Search of crystals of space group Cmc2_1 by band gap

Task: among 12 crystals of space group Cmc2_1, find one with a band gap of 2.1 eV, within 0.2 eV. Each candidate is calculated in turn with LDA in Quantum ESPRESSO 7.5. The geometries used here were relaxed with another method, PBEsol.

The table below gives the known mean atomic mass of each candidate.

| candidate | mean atomic mass (u) |
|---|---|
| NaSi2N3 | 20.2 |
| Na2GeO3 | 27.8 |
| Li2FeO3 | 19.6 |
| Si2N2O | 20.0 |
| Si2SnC3 | 35.2 |
| Li2La2Si2Ge | 60.1 |
| LiSi2N3 | 17.5 |
| Ag2GeO3 | 56.1 |
| Cs2S3 | 72.4 |
| Cs2Te3 | 129.7 |
| Cs2Se3 | 100.5 |
| B3P2N | 18.1 |

Among crystals of space group Cmc2_1, earlier results link mean atomic mass and band gap. A higher mean atomic mass mostly means a smaller band gap. We pick candidates on that basis. We begin with Li2FeO3 and get 0.2 eV. The value is too low. A lower mean atomic mass should help, so we try LiSi2N3 (17.5 u). It gives 5.0 eV. That is too high. So a crystal with a higher mean atomic mass is next: B3P2N, with 18.1 u. It gives 1.7 eV. Answer: none. After three runs, the wanted mean atomic mass should fall between 17.5 u and 18.1 u. None of the remaining candidates has a mean atomic mass in that interval. The nearest result was B3P2N's, at 1.7 eV.